### Locating the strain along [0001] under uniaxial stress at which MnB2 (P6/mmm) reaches a set maximum lasting d-shell moment

For MnB2 (P6/mmm), we look for the strain along [0001] under uniaxial stress at which the maximum lasting d-shell moment equals 1.568 μB to within 0.006 μB. Each run uses PBEsol+DMFT in w2dynamics. Structures used here come from earlier relaxations with PBEsol. The DMFT results are for the paramagnetic state at 600 K. Runs are possible only at -1.2, 0, +1.2 and +2.4 %, so the answer is limited to these settings.

Starting from 0 %, the calculation returns 1.549 μB. Too low, but a single run does not tell us the direction. At +2.4 % the result is 1.631 μB.

The target sits between the runs at 0 % and +2.4 %. At +1.2 %, between them, the value is 1.581 μB. No setting meets the tolerance. The target of 1.568 μB lies between the results for 0 % and +1.2 %, which are neighbouring settings, but neither is close enough. The nearer one is +1.2 %, with 1.581 μB. A straight line between the two results reaches the target at about +0.7 %.